# Which biaxial strain in the (100) plane brings Hf3TiN4 (Cmmm) to the desired strain normal to the plane

The task was to determine the biaxial strain in the (100) plane that brings the strain normal to the plane of Hf3TiN4 (Cmmm) to -0.667 % within 0.100 %. I used r2SCAN in VASP 6.6.1 for this. Please keep in mind that the runs are restricted to -2, -1, +1 and +2 %.

I began at +2 %, which gave -1.253 %.

With the result too low, I relied on the fact that a crystal that is stretched in a plane usually gets thinner across it. That points towards +1 %, which gave -0.651 %.

With this result the target is met within the tolerance, after two runs.

If one interpolates between the runs, a value of exactly -0.667 % corresponds to about +1.03 %.